Here we search for the biaxial strain in the (010) plane that gives WMo3Te8 (Imm2) a mean nearest-neighbour distance of 2.750 Å, within 0.001 Å, using rVV10 in the unnamed plane-wave code. Only the settings -2.4, -1.6, -0.8 and 0 % are available for runs.

The search begins at 0 %, which gives 2.766 Å.

The current value is too high. Since stretching a crystal usually moves its atoms apart, we choose -0.8 %, and the result is 2.760 Å.

A linear estimate from the last two runs points to about -2.13 %, so we run at -2.4 %, the closest setting, and get 2.750 Å.

This meets the target within the tolerance, and the search ends.